Among 12 crystals of space group Immm, one with a Debye temperature of 509.7 K, within 20.0 K, is sought. Calculations use PET-OMAD-S in UPET 0.3.1, one candidate per run.

Known volumes per atom of the candidates, from earlier calculations, are as follows.

| candidate | volume per atom (Å³) |
|---|---|
| TiNb2C3 | 10.658 |
| VPd2 | 13.843 |
| WMo3Si8 | 13.298 |
| Li9BiSb2 | 17.477 |
| MgPb2TeSe2 | 27.285 |
| Rb6TeSe2 | 44.464 |
| Al8Ru3Os | 13.693 |
| TaPd2 | 15.283 |
| Ti3CN2 | 9.462 |
| Ta2GeC | 14.626 |
| NbPd2 | 15.265 |
| Sn3SbAs2 | 24.915 |

For crystals of space group Immm, earlier results show that those with a larger volume per atom mostly have a lower Debye temperature. The next candidate is chosen on this basis.

Al8Ru3Os is calculated first. Its Debye temperature is 542.5 K. To bring the value down, a crystal with a larger volume per atom is taken: NbPd2, at 15.265 Å³. Its result is 365.4 K. The last value is too low. Moving to a smaller volume per atom, the next candidate is VPd2, with 13.843 Å³. It gives 402.4 K. After three runs, the search ends with no crystal found. On the evidence and the guiding rule, the required volume per atom lies between 13.693 Å³ and 13.843 Å³, and no remaining candidate has a volume per atom in that range. The nearest value obtained was that of Al8Ru3Os, 542.5 K.